**Finding the biaxial strain in the (001) plane that gives In2CdSe4 (P-42m) a chosen volume per atom**

For In2CdSe4 (P-42m), we search for the biaxial strain in the (001) plane that brings the volume per atom to 28.40 Å³, allowing a deviation of 0.02 Å³. All runs use PBEsol in VASP 6.6.1. Only the following settings are available for runs: -0.5, 0, +0.5 and +1 %.

At 0 %, the starting point, the result is 28.28 Å³.

The value so far is too low. Since stretching a crystal usually gives it more volume, the next setting should be +0.5 %. The run at +0.5 % gives 28.40 Å³. That is within the tolerance, and the search is complete.